Search among crystals of space group C2/c by band gap

A band gap of 4.5 eV, within 0.1 eV, is the target for a search among 9 crystals of space group C2/c. Each candidate is calculated in turn with AM05 in Quantum ESPRESSO 7.5. The calculations were performed on structures relaxed in advance with PBEsol. Known values of mean atomic mass for all candidates are given in the following table.

```
candidate  mean atomic mass (u)
BiO2                      80.33
LaNbO4                    49.30
VNiPt                    101.57
LaNbSe4                   91.28
YScSi2O7                  27.46
LaNbS4                    60.01
InCuW2O8                  56.17
AsO2                      35.64
SbO2                      51.25
```

The choice is guided by earlier results for crystals of space group C2/c, in which a higher mean atomic mass mostly came with a smaller band gap. The first candidate is VNiPt, with a calculated band gap of 0.0 eV. As the last value lies below the target, AsO2, with a lower mean atomic mass of 35.64 u, follows. It yields 2.0 eV. A lower mean atomic mass is sought because the last value is too low. The candidate YScSi2O7 (27.46 u) is taken and gives 4.5 eV. The crystal sought is thereby found, and no further candidates are examined.